### Tuning the mean nearest-neighbour distance of GaInN2 (R-3m) through the share of In replaced by Al

Question: at which share of In replaced by Al does the mean nearest-neighbour distance of GaInN2 (R-3m) reach 2.196 Å, within 0.007 Å? Calculations with PET-OMat-S+D3(BJ) in UPET answer it. We can run at 0, 25, 75 and 100 % only.

Starting at 100 % gives 2.053 Å. The opening run took the outermost setting and fell short of the target. This leaves a single direction open. Moving to 75 % gives 2.088 Å. Moving further in the same direction, to 25 %, gives 2.164 Å. A straight line through the two latest runs hits the target at about 4 %. At 0 %, the nearest available setting, the result is 2.199 Å. That is close enough to the target of 2.196 Å, and the search stops after four runs.